This search asks which share of Hf replaced by Zr gives Hf3WO8 (P-4m2) a lattice parameter c of 10.139 Å, to within 0.001 Å. Each step is an r2SCAN+D3(BJ) calculation in the unnamed code. Each candidate setting must come from this list: 0, 33.3, 66.7 and 100 %.

The first run, at 0 %, gives 10.118 Å.
The search starts at an extreme setting, and the value there is too low. That leaves only one direction to go. Setting 33.3 % comes next and yields 10.126 Å.
A linear estimate from the last two results points to about 87 %. We run the closest setting, 100 %, and get 10.139 Å.
That is within the tolerance, so the search stops here.